We go through 15 crystals of three elements one at a time, computing the density with optB88-vdW in VASP, until one lands within 0.400 g/cm³ of 5.627 g/cm³. For guidance we list the known mean atomic mass of each candidate:

| candidate | mean atomic mass (u) |
|---|---|
| Ti7TaC4 (R3m) | 47.0 |
| Sr3GaO (Pm-3m) | 69.7 |
| Si2Bi2O7 (Fd-3m) | 53.3 |
| Sn3SeS2 (P-3m1) | 83.2 |
| TiNbRu2 (Heusler) | 85.7 |
| TaAlNi2 (Heusler) | 81.3 |
| Hf2CO (R-3m) | 96.2 |
| LaNi4Pt (Cmmm) | 94.8 |
| Si4GeC3 (P3m1) | 27.6 |
| HfTiSi4 (F222) | 56.4 |
| AlB2N3 (Cmc2_1) | 15.1 |
| Si2Ge3Sn (Imm2) | 65.5 |
| ZnPtGe2 (P-3m1) | 101.4 |
| TiTaW2 (Heusler) | 149.1 |
| Hf2CN (P4/mmm) | 95.7 |

The choice follows a trend from earlier results: in crystals of three elements, the mean atomic mass and density mostly rise together, so a higher mean atomic mass points to a higher density.

We start with LaNi4Pt and get 10.379 g/cm³. The result lies above the target. Next is Si2Bi2O7, whose mean atomic mass is lower (53.3 u), and it yields 7.896 g/cm³. From the last two results, a straight line places the target at a mean atomic mass of about 15.4 u. AlB2N3, with 15.1 u, lies closest and yields 3.427 g/cm³. We fit a straight line to the last two results and find a mean atomic mass of about 33.9 u. Among the rest, Si4GeC3 (27.6 u) is nearest. It gives 3.364 g/cm³. Si4GeC3 breaks the expected trend and moves the value away from the target. We note that the mean atomic mass is not everything and continue. Since the value is too low, we try Ti7TaC4, which has a higher mean atomic mass (47.0 u). Result: 5.826 g/cm³. This crystal fits 5.627 g/cm³, so the search closes after five runs.